Target: a volume per atom of 26.42 Å³, within 0.60 Å³, among 12 crystals that contain phosphorus. Candidates are calculated one at a time with SevenNet-0+D3(BJ) in SevenNet. The mean atomic mass of each candidate is already known:

| candidate | mean atomic mass (u) |
|---|---|
| Li6PClO5 (F-43m) | 14 |
| In2AsP (R3m) | 84 |
| Ga2In2SbAs2P (C2) | 84 |
| ZnSnP2 (Aem2) | 62 |
| BP (wurtzite) | 21 |
| Li3PS4 (I-42m) | 23 |
| GaBP2 (P-4m2) | 36 |
| ZnP2O6 (C2/c) | 25 |
| ScPO4 (I4_1/amd) | 23 |
| BP (zinc blende) | 21 |
| Al2AsP (P3m1) | 40 |
| NbPO5 (P4/nmm) | 29 |

Among crystals that contain phosphorus, a higher mean atomic mass mostly goes with a larger volume per atom, according to earlier results. The search uses this. Candidate 1, BP (wurtzite): volume per atom 11.44 Å³. Below target. In2AsP, whose mean atomic mass is higher at 84 u, gives 26.81 Å³. With a target of 26.42 Å³, this crystal meets the criterion, and no further crystals are needed.